Among 8 crystals of space group P-43m, which one has a shear modulus of 41 GPa to within 1 GPa? We calculate the shear modulus with PBEsol+D3(BJ) in VASP, taking one candidate at a time. We begin from the volume per atom of the candidates, taken from earlier calculations and given in the table that follows.

| candidate | volume per atom (Å³) |
|---|---|
| Al4SbAs3 | 23.77 |
| ZnCd3Se4 | 25.85 |
| Al4AsP3 | 20.54 |
| Al4As3P | 21.70 |
| ZnCd3S4 | 22.65 |
| In4SbAs3 | 28.88 |
| Ga4SbAs3 | 23.36 |
| ZnCd3Te4 | 31.36 |

Among crystals of space group P-43m, a larger volume per atom mostly goes with a lower shear modulus, as earlier results show. This tells us which candidates to try first. The first candidate is In4SbAs3. Its shear modulus is 23 GPa. This is too low, so the next candidate should have a smaller volume per atom. We take Ga4SbAs3, with a volume per atom of 23.36 Å³, and obtain 40 GPa. This is close enough to the target of 41 GPa, so this is the crystal we set out to find.